My aim was to find a crystal among 11 crystals that contain molybdenum with a Young's modulus of 295 GPa, allowing a deviation of 8 GPa. Each candidate was calculated separately with SevenNet-0 in SevenNet. Earlier calculations give the formation energy for every candidate. I list them below.

```json
[
  {"candidate": "W2MoN3", "structure": "Imm2", "formation energy (eV/atom)": -0.287},
  {"candidate": "HfTa2NbMo4", "structure": "P4/mmm", "formation energy (eV/atom)": -0.256},
  {"candidate": "NbMoN2", "structure": "Pmm2", "formation energy (eV/atom)": -0.636},
  {"candidate": "Co3Rh3WMo", "structure": "P-4m2", "formation energy (eV/atom)": -0.133},
  {"candidate": "NbRe2Mo", "structure": "C2/m", "formation energy (eV/atom)": -0.115},
  {"candidate": "Mo5B6", "structure": "Cmmm", "formation energy (eV/atom)": -0.562},
  {"candidate": "Ta3WMo2", "structure": "Amm2", "formation energy (eV/atom)": -0.199},
  {"candidate": "WMo3N4", "structure": "P-6m2", "formation energy (eV/atom)": -0.393},
  {"candidate": "NbMo3", "structure": "P4/mmm", "formation energy (eV/atom)": -0.136},
  {"candidate": "ReW2Mo", "structure": "Ama2", "formation energy (eV/atom)": -0.127},
  {"candidate": "WMoN2", "structure": "P-3m1", "formation energy (eV/atom)": -0.365}
]
```

Among crystals that contain molybdenum, a higher formation energy mostly goes with a lower Young's modulus, according to earlier results. This helped me decide which candidate to try.

The search started with NbMo3, whose Young's modulus turned out to be 111 GPa. Since the result was below the target, I moved to a lower formation energy and tried WMo3N4 (−0.393 eV/atom), which gave 291 GPa. This crystal is the one I was looking for, so the search ended there.